Out of 16 crystals that contain niobium, we look for a crystal whose shear modulus comes to 91.2 GPa, allowing 5.0 GPa. Its shear modulus is computed candidate by candidate with PET-OMat-S in UPET.

The table below lists, for each candidate, the volume per atom obtained in earlier calculations.

| candidate | volume per atom (Å³) |
|---|---|
| HfTa2Nb2N5 (R3m) | 11.09 |
| ZrTi2NbN4 (P4/mmm) | 10.73 |
| TiNb3N4 (Imm2) | 10.81 |
| Nb3Mn3Al2 (R3m) | 14.81 |
| Hf4NbN5 (I4/mmm) | 11.55 |
| ZrHfNbCN2 (P4/mmm) | 11.88 |
| Sc2HfNbAg4 (Pmm2) | 19.32 |
| Ti2NbVO8 (Cmm2) | 11.23 |
| Zr2Nb4C3 (P-3m1) | 15.18 |
| Nb3ZnNi (I4mm) | 16.14 |
| NbGaO4 (Cmmm) | 11.43 |
| Nb2NiPt (Pmm2) | 15.63 |
| NbTeO (Pmn2_1) | 18.54 |
| Hf2NbVO8 (Cmm2) | 12.20 |
| Nb3Co3Si2Ge (P-6) | 13.84 |
| NbAl2Ir (I-4m2) | 15.53 |

The choice of candidates is guided by what earlier results show for crystals that contain niobium, namely that those with a larger volume per atom mostly have a lower shear modulus.

We start with ZrHfNbCN2, for which the calculation gives 146.8 GPa. Since the value lies above the target, we turn to a crystal with a larger volume per atom, namely Zr2Nb4C3 with 15.18 Å³, and obtain 63.3 GPa. A linear estimate from the last two results places the target at a volume per atom of roughly 14.08 Å³. Among those left, Nb3Co3Si2Ge, with 13.84 Å³, is nearest, and its result is 90.8 GPa. This is within the tolerance around the target of 91.2 GPa, so the crystal sought has been found.